Among 12 crystals that contain iridium, the task is to find a crystal whose mean nearest-neighbour distance is 2.51 Å to within 0.01 Å. The mean nearest-neighbour distance is calculated with PBE, in VASP, candidate by candidate.

Each candidate's mean atomic mass is known in advance:

| candidate | mean atomic mass (u) |
|---|---|
| BaCuIrAs2 (I-4m2) | 108.59 |
| Co8Ag3Ir3 (P3m1) | 97.98 |
| GaIr3 (P6_3/mmc) | 161.60 |
| CoIrRu (Imm2) | 117.41 |
| Ti2PtIrSi4 (Pm) | 74.42 |
| AuIr (CsCl type) | 194.59 |
| MnIr (P4/mmm) | 123.58 |
| Li2GaIr (F-43m) | 68.96 |
| IrRu (WC type) | 146.64 |
| RhIr3 (Cu3Au type) | 169.89 |
| Ti4NiIr5 (P4/mmm) | 121.13 |
| Ga2Fe3Co3Ir2 (P4mm) | 86.82 |

Earlier results for crystals that contain iridium show that those with a higher mean atomic mass mostly have a larger mean nearest-neighbour distance, which guides the choice.

A first calculation, for CoIrRu, gives 2.61 Å.

As the value is above the target, Ti2PtIrSi4 is chosen next for its lower mean atomic mass of 74.42 u. It yields 2.41 Å.

A linear estimate from the last two results places the target near a mean atomic mass of 95.91 u. The closest remaining candidate is Co8Ag3Ir3, at 97.98 u, which gives 2.55 Å.

The straight line through the two latest results meets the target at a mean atomic mass near 91.25 u. The next candidate, Ga2Fe3Co3Ir2 (86.82 u), returns 2.51 Å.

Close enough to 2.51 Å, so this crystal is the one looked for.